A screen of crystals of space group R3m by longitudinal speed of sound

The target is a longitudinal speed of sound of 8.4 km/s, within 0.1 km/s. There are 8 crystals of space group R3m to choose from. Candidates are calculated one by one, using GFN1-xTB in tblite.

The table below shows the known mean atomic mass of each candidate.

```
candidate    mean atomic mass (u)
AlInP2                         51
B5SbAsP3                       34
Si3Sn7                         92
Al3GaInP5                      42
Al3In2As3P2                    60
Al7As3P4                       38
In7As3P4                       82
Ga7As3P4                       60
```

For crystals of space group R3m, earlier results link two properties. When the mean atomic mass is higher, the longitudinal speed of sound is mostly lower. The search follows this trend. The first candidate is Al3In2As3P2. Its longitudinal speed of sound comes out at 4.4 km/s. The value is too low. The next crystal, B5SbAsP3, has a lower mean atomic mass: 34 u. It gives 8.5 km/s. The search ends here. This crystal is the one sought.